### Selecting from crystals that contain magnesium by minimum direct gap

This search covers 10 crystals that contain magnesium and targets a minimum direct gap of 0.791 eV within 0.080 eV. The minimum direct gap is calculated for each candidate in turn, with WC in FLEUR. Structural relaxation was done separately, with PBEsol. The mean atomic mass is already known for each candidate and is listed below.

| candidate | structure | mean atomic mass (u) |
|---|---|---|
| Mg3ZnO4 | R-3m | 25.29 |
| MgCdHgTe3 | P3m1 | 120.02 |
| MgCdHgSe3 | P3m1 | 95.70 |
| MgCdSn2O6 | R3 | 47.01 |
| Mg3Zn2O5 | Immm | 28.37 |
| MgCdHgS3 | P3m1 | 72.25 |
| MgHgS2 | P-4m2 | 72.25 |
| CaMgSO | R3m | 28.11 |
| MgZn3O4 | Imm2 | 35.56 |
| MgZnHgS3 | P3m1 | 64.41 |

Earlier results for crystals that contain magnesium show that those with a higher mean atomic mass mostly have a smaller minimum direct gap, which guides our choice among them.

1. Starting with Mg3Zn2O5, we obtain a minimum direct gap of 2.392 eV.
2. The result is above the target. Next is MgCdHgS3, with a higher mean atomic mass of 72.25 u, giving 0.666 eV.
3. The result is below the target. Next is MgCdSn2O6, with a lower mean atomic mass of 47.01 u, giving 1.814 eV.
4. To bring the value down, the search moves to a higher mean atomic mass and takes MgZnHgS3 (64.41 u), which gives 0.794 eV.

With this result the crystal meets the target of 0.791 eV, and we stop after four runs.